## Selection of a crystal by band gap from crystals of space group P6_3mc

A band gap of 7.232 eV, to within 0.200 eV, is the aim of a search among 11 crystals of space group P6_3mc. Candidates are calculated one at a time with HSE06@PBE in GPAW 26.7.0. The crystal structures had been relaxed beforehand with PBE.

The table below gives the mean atomic mass, which is known beforehand for each candidate.

| candidate | mean atomic mass (u) |
|---|---|
| SiGe3 | 61.5 |
| GeSiC2 | 31.2 |
| ZrSiO4 | 30.6 |
| MgZn3Te4 | 91.4 |
| ZnCd2Te3 | 112.2 |
| K6ZnTe4 | 73.7 |
| CdHBrO | 52.3 |
| PH4F | 9.0 |
| NbInC2 | 57.9 |
| MgTe | 76.0 |
| NbGaC2 | 46.7 |

Earlier results for crystals of space group P6_3mc show that a higher mean atomic mass mostly goes with a smaller band gap. This is used to guide the choice.

1. For MgTe, taken first, the band gap is found to be 3.109 eV.
2. Too low a value is obtained, so the search moves to a lower mean atomic mass. For ZrSiO4, with 30.6 u, the result is 6.463 eV.
3. This is too low, so a crystal with a lower mean atomic mass is taken next: PH4F, with 9.0 u. It gives 7.191 eV.

This crystal is therefore the one sought, and the search is ended.